UPET calculations with PET-OMat-S guide the search. The target is a volume per atom of 13.14 Å³ for CrCoGe2 (P2_1), within 0.01 Å³. We vary the strain along [001] under uniaxial stress. Our data set gives results at -3, -2, -1 and 0 % only.

At 0 % the calculation gives 13.19 Å³. Our current result is too high. Because stretching a crystal usually gives it more volume, we choose −1 % next. That run gives 13.14 Å³. This is close enough. We end the search here.